Which of 10 crystals of three elements has a density of 5.4 g/cm³, within 0.3 g/cm³? The density is calculated with PBEsol in VASP for one candidate at a time. The table lists the mean atomic mass of each candidate, known beforehand.

```json
[
  {"candidate": "Ga2CdS4 (spinel)", "mean atomic mass (u)": 54.3},
  {"candidate": "GaBiO3 (cubic perovskite)", "mean atomic mass (u)": 65.3},
  {"candidate": "Y3As2P (Immm)", "mean atomic mass (u)": 74.6},
  {"candidate": "VInO3 (R-3)", "mean atomic mass (u)": 42.8},
  {"candidate": "In3Pt3Sn2 (Pm)", "mean atomic mass (u)": 145.9},
  {"candidate": "TiTa3Si2 (Fmm2)", "mean atomic mass (u)": 107.8},
  {"candidate": "LiGaAu (half-Heusler)", "mean atomic mass (u)": 91.2},
  {"candidate": "Ba2Cl3F (Pn-3m)", "mean atomic mass (u)": 66.7},
  {"candidate": "Li2TiTa (Pmm2)", "mean atomic mass (u)": 60.7},
  {"candidate": "Si3Sn3Pb4 (Cm)", "mean atomic mass (u)": 126.9}
]
```

Earlier results for crystals of three elements show that those with a higher mean atomic mass mostly have a higher density. This guides the choice of candidates.

The search begins with Ba2Cl3F, which gives 3.8 g/cm³. That is too low. Next comes a crystal with a higher mean atomic mass: LiGaAu, at 91.2 u. It gives 8.4 g/cm³. The last two results, joined by a straight line, place the target near a mean atomic mass of 75.2 u. Y3As2P, with 74.6 u, is closest of those left. Result: 5.3 g/cm³. This crystal matches the target of 5.4 g/cm³. The search ends after three runs.